## Screening crystals of four elements by minimum direct gap

Among 11 crystals of four elements, we looked for one with a minimum direct gap of 2.3 eV, allowing 0.1 eV, and evaluated the candidates one by one with PBEsol in VASP 6.6.1. The table below lists the mean nearest-neighbour distance of each candidate, as known from earlier calculations.

| candidate | structure | mean nearest-neighbour distance (Å) |
|---|---|---|
| Al3Ga2As4N | I-4m2 | 2.31 |
| TiCd2SnO6 | R3 | 2.02 |
| Be2AlCuS4 | I-42m | 2.16 |
| Be3HgSe2S2 | Pmm2 | 2.21 |
| MgBeCdS3 | P3m1 | 2.29 |
| GaB3SbAs3 | Pmm2 | 2.17 |
| LaInAu2O4 | C2/m | 2.07 |
| Cs2SnPbCl6 | P4/m | 2.94 |
| ZrHf2TiO8 | C222 | 2.00 |
| K2Na2Cl2O | I4/mmm | 2.43 |
| YSc2Ga3N6 | Pm | 2.12 |

For crystals of four elements, earlier results show a smaller minimum direct gap mostly where the mean nearest-neighbour distance is larger, so this trend guides the search.

A first calculation for Cs2SnPbCl6 yields a minimum direct gap of 1.3 eV. The result is under the target, so the next choice was K2Na2Cl2O, with its smaller mean nearest-neighbour distance of 2.43 Å. It gives 1.2 eV. The result for K2Na2Cl2O moved away from the target, against the rule of thumb, so the mean nearest-neighbour distance is clearly not all that counts. We continued the search nonetheless. Since the result is too low, we chose LaInAu2O4, whose mean nearest-neighbour distance is smaller at 2.07 Å, and obtained 1.4 eV. Since the result is too low, we chose ZrHf2TiO8, whose mean nearest-neighbour distance is smaller at 2.00 Å, and obtained 3.0 eV. A linear estimate from the last two results points to a mean nearest-neighbour distance of about 2.03 Å. Among those left, TiCd2SnO6 (2.02 Å) is closest, with a result of 2.3 eV. This lies within the tolerance around the target of 2.3 eV, so this crystal is the one sought, found after five runs.